Search over biaxial strain in the (001) plane for CsKH2F4 (I422), target volume per atom 16.56 Å³ within 0.03 Å³, using PET-OMat-S+D3(BJ) in UPET. Choice of setting is restricted to 0, +0.8, +1.6 and +2.4 %.

The first setting, +2.4 %, gives 17.09 Å³. Value too high. Because stretching a crystal usually gives it more volume, the search moves to +0.8 %. Result: 16.73 Å³. By a linear estimate the target lies at about +0.04 %. Next run at 0 %, the nearest setting: 16.55 Å³. This lies within tolerance. No further runs are needed.